Using the unnamed code with PBEsol, we search for the biaxial strain in the (100) plane that brings the density of AlGaInSb3 (Imm2) to 5.093 g/cm³ within 0.010 g/cm³. The accessible settings are restricted to -2, -1, 0, +1 and +2 %.

The run at -2 % returns 5.340 g/cm³. Because stretching a crystal usually lowers its density, a value that is too high points to -1 %. It gives 5.271 g/cm³. From a straight line through the last two points, the target lies near +1.6 %. The run at +2 %, closest to it, yields 5.059 g/cm³. The target lies between the results at -1 % and +2 %, so +1 % is tried next. It gives 5.131 g/cm³. No available setting reaches the target of 5.093 g/cm³ within tolerance. The results for the neighbours +1 % and +2 % lie on either side, with +2 % closest at 5.059 g/cm³. A straight line between them meets the target at about +1.5 %.

All runs described above are listed below in the order performed.

```json
[
  {"strain (%)": -2, "density (g/cm³)": 5.340},
  {"strain (%)": -1, "density (g/cm³)": 5.271},
  {"strain (%)": 2, "density (g/cm³)": 5.059},
  {"strain (%)": 1, "density (g/cm³)": 5.131}
]
```